This section determines, by PBE calculations in VASP, the biaxial strain in the (100) plane that brings the minimum direct gap of SiGeN2O (P2_1) to 3.78 eV with a tolerance of 0.03 eV. Runs may be carried out at -2, -1, 0, +1 and +2 %, and at no other settings.

Run one is made at 0 % and gives 3.64 eV. Too low so far. A second run, needed to establish the direction, is made at +1 % and returns 3.49 eV. Fitting a straight line to the last two results puts the target at roughly -0.9 %. The closest setting that can be used is -1 %, and it gives 3.77 eV. That lies within tolerance of the target of 3.78 eV, and the search stops after three runs.